## Searching crystals of two elements for a target elastic constant C44

Among 11 crystals of two elements, we looked for an elastic constant C44 of 52 GPa, within 4 GPa. The elastic constant C44 was computed with LDA in SIESTA for one candidate at a time. Earlier calculations provide the volume per atom for all candidates. The table lists them.

| candidate | structure | volume per atom (Å³) |
|---|---|---|
| ZrN | rock salt | 11.634 |
| ZrC | zinc blende | 15.791 |
| NiSi2 | fluorite | 12.851 |
| NiRu | P4/mmm | 11.633 |
| Zn3Pd | P-6m2 | 13.364 |
| ScSi3 | Cu3Au type | 14.796 |
| Mg3P | Cu3Au type | 18.384 |
| Ir2P | antifluorite | 13.969 |
| LiGa | Fd-3m | 14.052 |
| PtTe2 | CdI2 type | 24.114 |
| CaLi2 | cubic Laves | 25.197 |

We guided the choice by a trend seen in earlier results for crystals of two elements. Those with a larger volume per atom mostly show a lower elastic constant C44.

We began with Zn3Pd, which gives 59 GPa.

The result exceeds the target. Ir2P, with its larger volume per atom of 13.969 Å³, gives 57 GPa.

To lower the result, we chose LiGa, whose volume per atom is larger (14.052 Å³). This gives 57 GPa.

The value is too high. The next candidate, ScSi3, has a larger volume per atom of 14.796 Å³ and gives 68 GPa.

The result for ScSi3 moved away from the target, against the rule of thumb. The volume per atom is not all that counts. To lower the result, we chose ZrC, whose volume per atom is larger (15.791 Å³). This gives 51 GPa.

This is the crystal that was sought.